# Density of HfRh3 (Cu3Au type) as a function of biaxial strain in the (001) plane

We want the biaxial strain in the (001) plane at which HfRh3 (Cu3Au type) has a density of 13.64 g/cm³, to within 0.02 g/cm³. The runs below use r2SCAN+SOC in the unnamed code. Keep in mind that the calculations are available at -3.6, -2.4, -1.2 and 0 % and at no other settings.

At 0 %, the result is 13.48 g/cm³.

The current value is too low, and stretching a crystal usually lowers its density. This points to -1.2 % as the next setting. The run gives 13.65 g/cm³.

This is acceptably close to the target of 13.64 g/cm³, so the search is complete.